# Finding the strain along [110] under uniaxial stress at which BN (zinc blende) reaches a target transverse strain

For BN (zinc blende), we look for the strain along [110] under uniaxial stress that gives a transverse strain of 0.259 % within 0.030 %. Each run is a calculation with PBEsol in VASP. The setup permits calculations at -2.4, -1.2, +1.2 and +2.4 %, and no other values can be chosen.

The first run, at +1.2 %, gives -0.132 %.

The value obtained so far is too low. Since a crystal that is stretched in one direction usually shrinks across it, the next run uses -2.4 %, which gives 0.267 %.

With this value the target of 0.259 % is met within the tolerance, and the search is finished.

An interpolation between the runs places the exact value of 0.259 % at about -2.33 %.